**Candidates for a target maximum atomic spin moment among crystals that contain gallium**

Sought: a crystal, out of 11 crystals that contain gallium, whose maximum atomic spin moment is within 0.08 μB of 2.71 μB. Method: r2SCAN. Program: GPAW 26.7.0. One candidate per run. Lattice parameters and atomic positions come from an earlier relaxation with PBEsol.

The candidates and their density of states near the Fermi level, taken from earlier calculations:

<table>
<tr><th>candidate</th><th>structure</th><th>DOS within 0.2 eV of the Fermi level (states/eV per atom)</th></tr>
<tr><td>GaFe3Co4</td><td>P4/mmm</td><td>0.2</td></tr>
<tr><td>GaCuO2</td><td>P-6m2</td><td>0.6</td></tr>
<tr><td>GaFe3</td><td>Fm-3m</td><td>0.9</td></tr>
<tr><td>Mn2GaAgTe4</td><td>I-42m</td><td>0.0</td></tr>
<tr><td>MnGaNi2</td><td>Heusler</td><td>0.7</td></tr>
<tr><td>MnGaPt2</td><td>Heusler</td><td>0.4</td></tr>
<tr><td>CrGaFeCo</td><td>F-43m</td><td>0.6</td></tr>
<tr><td>TaMnGa2</td><td>Cmmm</td><td>0.4</td></tr>
<tr><td>GaCo4Ni3</td><td>P4/mmm</td><td>0.8</td></tr>
<tr><td>Mn4GaCo2Si</td><td>P-4m2</td><td>0.8</td></tr>
<tr><td>Mn3GaC</td><td>Pm-3m</td><td>0.8</td></tr>
</table>

The selection uses a trend seen in earlier results for crystals that contain gallium: a higher density of states near the Fermi level mostly comes with a smaller maximum atomic spin moment.

GaFe3 is taken first. Result: 2.55 μB. The value is below the target. The next candidate, Mn4GaCo2Si, has a lower density of states near the Fermi level (0.8 states/eV per atom) and gives 2.74 μB. This is within the tolerance of the target, so this crystal is the one sought.